Using LAMMPS 22 Jul 2025 with rigid-ion Morse, a series of runs is made to locate the biaxial strain in the (001) plane at which the density of BaTiO3 (cubic perovskite) matches 6.017 g/cm³ to within 0.008 g/cm³. The available runs are restricted to -1.6, -0.8, 0, +0.8 and +1.6 %.

Run one is made at 0 % and gives 6.039 g/cm³. The value so far is too high. Since stretching a crystal usually lowers its density, the next setting lies on the side this indicates, and +0.8 % gives 5.997 g/cm³. Between the adjacent settings 0 % and +0.8 % the result crosses 6.017 g/cm³, but neither result is within tolerance, so no available setting qualifies. The closest is +0.8 % (5.997 g/cm³). Interpolating linearly between them gives an estimate of about +0.42 %.